## Screening of crystals of three elements for a target refractive index

Calculations with r2SCAN in the unnamed plane-wave code are used to find, among 10 crystals of three elements, a crystal whose refractive index equals 2.271 to within 0.040. Only one candidate is calculated at a time.

Earlier calculations provide the band gap of every candidate, as summarised in the table below.

```
candidate     structure  band gap (eV)
ZrHfO4           P4/mmm          3.849
NbAsO4              P-1          2.610
MgZn4O5            C2/m          2.091
TiPtSn     half-Heusler          0.979
CsRb3F4           Pm-3m          5.911
K2HF             P4/mmm          4.504
MgCdTe2          Pmc2_1          2.063
Al11InO17      P6_3/mmc          4.055
ScSbO3              R3m          3.929
Ba4ClF7              Pm          6.717
```

In earlier results for crystals of three elements, the band gap and the refractive index mostly change in opposite directions. This relation, limited to crystals of three elements, served as a guide in the search.

The first candidate is ScSbO3, for which a refractive index of 2.088 is obtained. With the result below the target, ZrHfO4 is selected next for its smaller band gap of 3.849 eV. This yields 2.262. This crystal is thus the one sought, and no further candidates were calculated. In total, two runs were made.